The target is a density of 10.39 g/cm³ for Zr2NiPt (Amm2), with a tolerance of 0.01 g/cm³. The biaxial strain in the (001) plane is varied between runs, each calculated with PET-OMAD-S in UPET. At settings other than -1.5, -0.75, 0, +0.75 and +1.5 %, no runs could be done.

The search begins at 0 %, where the result is 10.32 g/cm³. The current result is too low, and stretching a crystal usually lowers its density. This fixes the side on which the next setting is chosen. At -1.5 % the calculation gives 10.46 g/cm³. A linear estimate from the last two results places the target near -0.75 %. The run is made at -0.75 %, the closest available setting, and yields 10.39 g/cm³. This result is close enough to the target of 10.39 g/cm³, so the search stops here, after three runs in total.